Screening crystals that contain oxygen by electronic permittivity

There are 8 crystals that contain oxygen to choose from. We want one with an electronic permittivity of 3.46, give or take 0.04. We calculate one candidate at a time with PBEsol+D3(BJ) in VASP. The structures used here come from an earlier relaxation with r2SCAN.

We already have the minimum direct gap for each candidate from earlier calculations. Here they are.

```
candidate  structure  minimum direct gap (eV)
AlCuO2      P6_3/mmc                      2.5
Al3InO6          R-3                      3.9
MgZnO2        Pmc2_1                      2.0
Ca2SiO4       I4/mmm                      5.0
MgAl2O4       spinel                      5.3
Al3GaO6          R-3                      4.9
Al2O3           R-3c                      6.1
SrBi2O6        P-31m                      1.6
```

For crystals that contain oxygen, earlier results show that the minimum direct gap and the electronic permittivity mostly move in opposite ways. So a larger minimum direct gap points to a lower electronic permittivity. I chose candidates with this in mind. The search begins with MgZnO2. Its electronic permittivity is 3.72. Since the result is too high, we look for a larger minimum direct gap. Al3InO6 has 3.9 eV. Its result is 3.48. The value is close enough to 3.46. This crystal is the answer.